# Setting the volume per atom of La2Zr2O7 (Fd-3m) through control of strain along [001] under uniaxial stress

Calculations with r2SCAN in VASP serve to establish the strain along [001] under uniaxial stress at which La2Zr2O7 (Fd-3m) attains a volume per atom of 14.556 Å³, within 0.010 Å³. The available runs are restricted to the settings 0, +1.5, +3 and +4.5 %.

The initial run is made at +1.5 % and gives 14.455 Å³.

As the current value is too low and stretching a crystal usually gives it more volume, the search moves to +3 %. The result there is 14.549 Å³. This meets the target within the tolerance, and the search is concluded.